This search varies the pressure for TaCrAlC (P-3m1). The target density is 9.029 g/cm³, within 0.040 g/cm³. Each run is a calculation with r2SCAN in GPAW. Calculations can be done at 0, 5, 10, 15 and 20 GPa and at no other setting.

The first run, at 0 GPa, gives 8.903 g/cm³.

The value is too low. We know that pressure raises the density. So we move to 10 GPa. The result is 9.309 g/cm³.

A linear estimate from the last two runs gives about 3.1 GPa. The run is made at 5 GPa, the nearest setting. Result: 9.113 g/cm³.

Between 0 GPa and 5 GPa there is no further setting. The target 9.029 g/cm³ lies between their results. Neither is within the tolerance. We report 5 GPa as the closest, with 9.113 g/cm³. A straight line through the two results gives about 3.0 GPa.